## Adjustment of biaxial strain in the (0001) plane toward a set density for BaCoO3 (P6_3/mmc)

The target was a density of 6.08 g/cm³ for BaCoO3 (P6_3/mmc), within 0.02 g/cm³, reached by varying the biaxial strain in the (0001) plane. The calculations used PBEsol in VASP. Runs were possible only at -1, 0, +1 and +2 %.

The first run, at -1 %, gave 6.40 g/cm³. The value so far was too high. Since stretching a crystal usually lowers its density, the next run used 0 %, which gave 6.29 g/cm³.

The last two results, joined by a straight line, pointed to about +1.9 %. The nearest setting was +2 %, which gave 6.08 g/cm³. This was within the tolerance, and the search for 6.08 g/cm³ ended after three runs.